Using PET-OMat-S in UPET 0.3.1, we will search for the biaxial strain in the (010) plane at which the mean nearest-neighbour distance of RbYAl8 (C2/m) comes to 2.780 Å, allowing a deviation of 0.001 Å. Keep in mind that runs can only be done at the following settings: 0, +0.5, +1 and +1.5 %.

Starting at 0 %, the result is 2.766 Å. So far the value is too low. Since stretching a crystal usually moves its atoms apart, the next setting should lie on the side this points to, so we try +1 %. It gives 2.780 Å. Since this lies within the tolerance, no further runs are needed.